Which of 13 crystals that contain germanium reaches a mean nearest-neighbour distance of 2.0509 Å within 0.0400 Å? I address this with PBEsol calculations in the unnamed plane-wave code, one candidate after another.

The following table lists the mean atomic mass of all candidates, which is known beforehand.

<table>
<tr><th>candidate</th><th>mean atomic mass (u)</th></tr>
<tr><td>NiPd3Si3Ge (Pm)</td><td>67</td></tr>
<tr><td>Ir2SiGe (Heusler)</td><td>121</td></tr>
<tr><td>Sc2GeTe3Se (Imm2)</td><td>89</td></tr>
<tr><td>Hf2TiGeO8 (C222)</td><td>50</td></tr>
<tr><td>LaGaGe (I4_1md)</td><td>94</td></tr>
<tr><td>Ge2TeS (Cm)</td><td>76</td></tr>
<tr><td>Al2GeC (P6_3/mmc)</td><td>35</td></tr>
<tr><td>FeAg2GeSe4 (Pmn2_1)</td><td>83</td></tr>
<tr><td>LiScGe (P6_3mc)</td><td>42</td></tr>
<tr><td>Mg3Zn2GeO6 (P3m1)</td><td>31</td></tr>
<tr><td>SiGeO4 (C222_1)</td><td>27</td></tr>
<tr><td>Ge2SiN4 (P2_1/m)</td><td>33</td></tr>
<tr><td>Si3GeO8 (P2/m)</td><td>24</td></tr>
</table>

Since earlier results for crystals that contain germanium mostly pair a higher mean atomic mass with a larger mean nearest-neighbour distance, I use the mean atomic mass to pick which candidate to try.

For the first candidate, Ge2TeS, the calculation gives 2.5918 Å. Too high. A crystal with a lower mean atomic mass comes next, namely Ge2SiN4 at 33 u, which gives 1.7775 Å. Following a straight line through the last two results, the target should lie near a mean atomic mass of 47 u. The closest remaining candidate, Hf2TiGeO8 at 50 u, gives 1.9437 Å. From a linear estimate based on the last two results, I expect the target near a mean atomic mass of 61 u. The nearest remaining candidate is NiPd3Si3Ge, at 67 u, which yields 2.3839 Å. For a target of 2.0509 Å, the results so far narrow the expected mean atomic mass to the interval from 50 u to 67 u. None of the untried candidates lies within this interval, and the search therefore ends without a hit. The best result, obtained for Hf2TiGeO8, was 1.9437 Å.